## Matching a set ionisation energy within a group of films with (001) faces

Calculations with PBEsol in Quantum ESPRESSO search 8 films with (001) faces for an ionisation energy of 7.297 eV, within 0.100 eV. One candidate is calculated at a time.

The table lists the candidates with their band gap. The values come from earlier calculations.

| candidate | crystal structure | film | band gap (eV) |
|---|---|---|---|
| Mg2ZnO3(001) | Immm | 4.5 Å | 0.438 |
| KCl(001) | rock salt | 9.4 Å | 5.011 |
| GeSnO4(001) | P2_1/c | 5.1 Å | 1.101 |
| LiAlO2(001) | P4_12_12 | 11.0 Å | 3.857 |
| BaS2(001) | Cmcm | 9.0 Å | 0.575 |
| NaF(001) | rock salt | 9.3 Å | 5.702 |
| SiGe(001) | Pmma | 11.1 Å, H-capped | 1.019 |
| CaCl2(001) | Pnnm | 4.1 Å | 5.640 |

In films with (001) faces, the band gap and the ionisation energy mostly rise together, as earlier results show. Those with a larger band gap thus tend to have a higher ionisation energy. This guided the search.

The first calculation, for GeSnO4(001), gives 7.413 eV. The result is above the target. So the next candidate has a smaller band gap: BaS2(001), at 0.575 eV. It gives 3.653 eV. A straight line through the last two results puts the target at a band gap of about 1.085 eV. Of the remaining candidates, SiGe(001) comes nearest, with 1.019 eV. It gives 4.739 eV. Of the values computed in three runs, the one for GeSnO4(001) (7.413 eV) came closest. By those results and the search rule, the wanted crystal should have a band gap between 1.019 eV and 1.101 eV. No untried candidate falls there, so the search ends without a result.